Sought: the biaxial strain in the (001) plane at which the in-plane stress of Ga2Fe3Co3C (P4mm) reaches -1.217 GPa, within 0.200 GPa. This is answered by calculations with PBE in GPAW. Runs can be performed at the following settings only: -1, -0.5, +0.5 and +1 %.

A first run at -1 % gives -1.534 GPa. The value so far is too low. Since more stretching needs more tensile stress, -0.5 % was run next. It gave -0.710 GPa. -1 % and -0.5 % are neighbouring settings. The target of -1.217 GPa lies between their results, but neither is within the tolerance. The closest is -1 %, with -1.534 GPa. Linear interpolation between the two results puts the target at about -0.81 %.